# Which pressure brings the lattice parameter c of GeSb2S4 (I-4m2) to a set value

We look for the pressure that brings the lattice parameter c of GeSb2S4 (I-4m2) to 10.8574 Å, allowing a deviation of 0.0070 Å. The runs are PBE calculations carried out in Quantum ESPRESSO 7.5. Here the available settings are 0, 0.5, 1, 1.5 and 2 GPa, and results exist for no others.

At 0 GPa, the first run gives a value of 10.8945 Å. The result up to now is too high. It is known that pressure usually shortens the lattice parameters, so the setting should be changed in that sense, and we therefore try 1 GPa, obtaining 10.8228 Å. A linear estimate based on the last two runs gives about 0.52 GPa. The nearest possible setting, 0.5 GPa, yields 10.8578 Å. This meets the target of 10.8574 Å within the tolerance, which ends the search.